We want the share of Ti replaced by C at which TiO2 (P6_222) has a maximum zone-centre vibration frequency of 955.8 cm⁻¹. A deviation of up to 10.0 cm⁻¹ is acceptable. The calculations use PBE in VASP. The allowed settings are 0, 33.3, 66.7 and 100 %, and no others.

Start with a run at 100 %. This gives 1204.3 cm⁻¹. The first setting lies at the end of the range. Its value is too high. So the search continues on the one side that is left, with 33.3 %. This gives 1109.1 cm⁻¹. The last step went the right way, but not far enough. We continue to 0 %. This gives 952.8 cm⁻¹. This lies within the tolerance, so we are done. A finer estimate by interpolation puts exactly 955.8 cm⁻¹ at about 0.6 %.

The table below lists all runs described above. They appear in the order in which they were made.

| share replaced (%) | max. vibration at Γ (cm⁻¹) |
|---|---|
| 100 | 1204.3 |
| 33.3 | 1109.1 |
| 0 | 952.8 |